**Screening crystals that contain boron for a target effective hole mass**

The goal was to identify which of 9 crystals that contain boron has an effective hole mass of 0.68 mₑ to within 0.02 mₑ. For this purpose, the effective hole mass was calculated with WC in SIESTA, one candidate after another. All calculations were performed on structures that had previously been relaxed with r2SCAN. Values of the band gap for all candidates are available from earlier calculations and are listed below.

| candidate | band gap (eV) |
|---|---|
| B3SbAs2 (Imm2) | 0.90 |
| Sc2BN3 (P3m1) | 1.78 |
| B3As2P (Imm2) | 1.15 |
| Al2BN3 (P3m1) | 4.35 |
| Al2InB3As6 (Cm) | 0.31 |
| Al3GaB2N6 (P3m1) | 3.74 |
| Al2InB3SbAs5 (Cm) | 0.47 |
| Al5BN6 (R3) | 4.55 |
| Sc5BN6 (R32) | 1.60 |

Earlier results for crystals that contain boron link a larger band gap to a larger effective hole mass in most cases, and this tendency served as a guide in choosing among them.

The search started with B3SbAs2, whose effective hole mass comes out as 0.23 mₑ. The value falls short of the target, and we therefore selected Sc2BN3, whose band gap of 1.78 eV is larger. Its calculation gives 1.83 mₑ. A straight line through the last two results puts the target at a band gap of about 1.15 eV. Of those left, B3As2P comes nearest (1.15 eV), and it gives 0.26 mₑ. A straight line through the last two results puts the target at a band gap of about 1.32 eV. Of the candidates left, Sc5BN6 comes nearest, with 1.60 eV. It gives 0.69 mₑ. With agreement within the tolerance, this crystal is the one sought, found after four runs.